# The mean nearest-neighbour distance of AgGaS2 (I-42d) as a function of share of S replaced by Se

For AgGaS2 (I-42d), we seek the share of S replaced by Se at which the mean nearest-neighbour distance comes to 2.377 Å within 0.005 Å, using LDA calculations in CP2K 2026.2. Calculations are available only at 0, 25, 50, 75 and 100 %, so the answer must be chosen from these settings.

The first run, at 50 %, gives 2.363 Å. The result lies below the target, but one run cannot tell which way the setting should move. A run at 0 % gives 2.325 Å. A linear estimate from the last two results puts the target at about 68 %, so the run is made at 75 %, the closest setting available, and gives 2.375 Å. The result is within the tolerance, which ends the search after three runs.